# Searching crystals of three elements for a target volume per atom

For 14 crystals of three elements, revPBE+D3(BJ) calculations in CP2K 2026.2 determine the volume per atom one crystal at a time until one matches 25.0 Å³ within 0.8 Å³. The mean atomic mass is available in advance for every candidate and appears in the table below.

| candidate | structure | mean atomic mass (u) |
|---|---|---|
| SnPbO2 | P4/nmm | 89.5 |
| CsAuI3 | I4/mmm | 142.1 |
| AgTe2Se | I4/mmm | 110.5 |
| GaInO3 | R3c | 46.5 |
| RbKO | P4/nmm | 46.9 |
| ZnCdTe2 | R3m | 108.2 |
| Mg5TeSe4 | I-4m2 | 56.5 |
| Ge2CO2 | I-4m2 | 37.9 |
| SiGeO4 | P6_3mc | 27.5 |
| ZnGa2O4 | spinel | 38.4 |
| AgBiSe2 | R-3m | 118.7 |
| Zn2As2O7 | C2/m | 35.7 |
| CuSnO2 | P4mm | 53.6 |
| Ga3InAs4 | P-43m | 78.0 |

Among crystals of three elements, a higher mean atomic mass mostly goes with a larger volume per atom, according to earlier results. The search uses this to pick candidates.

The first candidate is SiGeO4, with a volume per atom of 19.1 Å³.

Too low, so we choose Mg5TeSe4, whose mean atomic mass is higher at 56.5 u. Its result is 27.1 Å³.

The last two results, joined by a straight line, point to a mean atomic mass of about 48.9 u. Of the candidates left, RbKO lies closest with 46.9 u. It gives 24.8 Å³.

The result falls within the tolerance of the target, so this crystal is the one sought, found after three runs.